### Which of the crystals of three elements has the wanted effective hole mass

The task: among 10 crystals of three elements, find one with an effective hole mass of 1.0 mₑ, give or take 0.1 mₑ. Each candidate is calculated separately with revPBE, using Quantum ESPRESSO 7.5. Before these calculations, the crystal structures had been relaxed with PBE.

Earlier calculations give the minimum direct gap for each candidate, as listed here.

| candidate | structure | minimum direct gap (eV) |
|---|---|---|
| ScInN2 | R-3m | 2.369 |
| Y2ZnO4 | R3m | 2.450 |
| Na3Li3As2 | P3m1 | 0.730 |
| LuNbO4 | P-4m2 | 2.135 |
| Na3Li3Sb2 | P3m1 | 0.985 |
| MgAl2O4 | R3m | 4.533 |
| ZnSiN2 | P3m1 | 0.654 |
| ScAlN2 | R-3m | 2.613 |
| Zn2TeSe | P3m1 | 0.550 |
| YNbO4 | P-4m2 | 2.118 |

For crystals of three elements, earlier results show the minimum direct gap and the effective hole mass mostly rising together, so a larger minimum direct gap suggests a larger effective hole mass. That guides our choice. Starting with Zn2TeSe, we get 0.2 mₑ. This is too low, so a crystal with a larger minimum direct gap is chosen next: YNbO4, with a minimum direct gap of 2.118 eV. It gives 1.5 mₑ. Too high a result points to a smaller minimum direct gap, and Na3Li3Sb2, at 0.985 eV, is calculated next, yielding 0.3 mₑ. At this point the exercise has a clear outcome. Following the rule, the wanted crystal should have a minimum direct gap from 0.985 eV to 2.118 eV, but no untried candidate lies in that interval. Of the crystals we did compute, YNbO4 came nearest, with 1.5 mₑ. In all, the search took three runs.